Among 13 crystals of three elements, which one has a volume per atom close to 13.285 Å³? We accept anything within 0.400 Å³. Each run is a SevenNet-l3i5 calculation in SevenNet 0.13.0. Each candidate comes with a known mean atomic mass. The table shows these values.

| candidate | mean atomic mass (u) |
|---|---|
| OsAsS (P2_1/c) | 99.07 |
| TiVO4 (I-4m2) | 27.13 |
| Sc2Zr2O7 (Fd-3m) | 34.94 |
| Cd4SeS3 (P3m1) | 78.10 |
| TaNbO5 (Pmn2_1) | 50.55 |
| Ta6AlSi (Pm-3) | 142.60 |
| HfNbO4 (R-3m) | 55.90 |
| PdPt3Ge4 (Pm) | 122.77 |
| ScInO3 (R-3) | 41.55 |
| Mn2CoPd (P4/mmm) | 68.81 |
| InB4Sb5 (Cm) | 76.69 |
| HfNbP (Pnma) | 100.79 |
| LiAlO2 (R-3m) | 16.48 |

We can lean on earlier results for crystals of three elements. In those, the volume per atom is mostly larger where the mean atomic mass is higher. So we pick candidates with that in mind.

The search begins with OsAsS. Its volume per atom is 16.735 Å³. Above target. We go to Mn2CoPd, with its lower mean atomic mass of 68.81 u, and get 13.501 Å³. That result falls inside the tolerance. The search ends here with this crystal, after two runs.